### Picking one of the crystals that contain lead by its band gap

Using PBE0@PBE in GPAW, we calculate the band gap of 10 crystals that contain lead, one at a time, until we find one at 4.26 eV within 0.10 eV. The crystal structures had been relaxed beforehand with r2SCAN.

The table below lists the mean atomic mass of each candidate, which is already known.

| candidate | structure | mean atomic mass (u) |
|---|---|---|
| ZrSnPb2Se6 | Cm | 110 |
| Zr3SnPb2O9 | P4/mmm | 63 |
| CsPbCl3 | cubic perovskite | 89 |
| LaPb2BiO6 | R-3 | 86 |
| Rb2GePbO4 | C2 | 64 |
| BaZr2PbO6 | Fm-3m | 62 |
| SnPbBi2Cl2O4 | Amm2 | 88 |
| CsPbI3 | cubic perovskite | 144 |
| Pb2SbBr | P3m1 | 154 |
| Pb2TeS | Cm | 144 |

When choosing among crystals that contain lead, it helps that a higher mean atomic mass has mostly gone with a smaller band gap in earlier results for such crystals. We let this guide the search.

1. First up is LaPb2BiO6. Its band gap is 3.53 eV.
2. We are too low, which points to a crystal with a lower mean atomic mass. With 63 u, Zr3SnPb2O9 fits, and it gives 3.83 eV.
3. The value lies below the target, so we turn to BaZr2PbO6, whose mean atomic mass of 62 u is lower. It comes out at 5.18 eV.

At this point the search has run out of candidates. Based on what we have computed and on the rule we followed, a crystal with a mean atomic mass between 62 u and 63 u is what we need, yet no untried candidate has one. Of everything computed in three runs, Zr3SnPb2O9 came closest with 3.83 eV.